At which strain along [001] under uniaxial stress does the uniaxial stress of Sc4InN5 (C2/m) come to 5.77 GPa, within 0.60 GPa? We answer this with PET-OMat-S+D3(BJ) calculations in UPET. Calculations are available only at -1.6, -0.8, +0.8 and +1.6 %.

A first run at -0.8 % returns -2.72 GPa. It is known that more stretching needs more tensile stress. As the result was too low, the search moved to +0.8 % and obtained 2.78 GPa. A straight line through the two most recent points meets the target near +1.67 %. The run at +1.6 %, the nearest possible setting, yields 5.57 GPa. The result meets the target of 5.77 GPa within the tolerance, ending the search after three runs.